Below, 16 crystals that contain gallium are examined one at a time until one has a mean nearest-neighbour distance within 0.04 Å of 1.59 Å. Each mean nearest-neighbour distance is calculated with rev-vdW-DF2 in VASP.

The mean atomic mass of each candidate is already known and is listed below.

| candidate | mean atomic mass (u) |
|---|---|
| GaInGe2S5 (P3m1) | 54.5 |
| GaIn3Se2S2 (R3m) | 79.5 |
| Ga2InSe3 (Cm) | 81.9 |
| GaInSe2 (I4cm) | 85.6 |
| GaInS3 (Cmc2_1) | 56.1 |
| GaIn2B3N6 (P-6) | 34.7 |
| GaInO2 (Pna2_1) | 54.1 |
| Ga4SbN3 (P3m1) | 55.3 |
| LiGa3 (Cu3Au type) | 54.0 |
| GaAsP2Te6 (P2_1) | 97.2 |
| KGaO2 (P4/mmm) | 35.2 |
| Ga2BN3 (Amm2) | 32.0 |
| Ga5InAs6 (P3m1) | 76.1 |
| CrGaS2Br2 (Pmm2) | 57.6 |
| GaIn5N6 (P31m) | 60.7 |
| GaGeBiS4 (R3m) | 68.5 |

Among crystals that contain gallium, a higher mean atomic mass has mostly gone with a larger mean nearest-neighbour distance in earlier results. We use this to pick the next candidate.

First we calculate GaInS3, which gives 2.35 Å. The result lies above the target, so the search moves to a lower mean atomic mass. Ga2BN3, at 32.0 u, gives 1.59 Å. The search therefore ends with this crystal.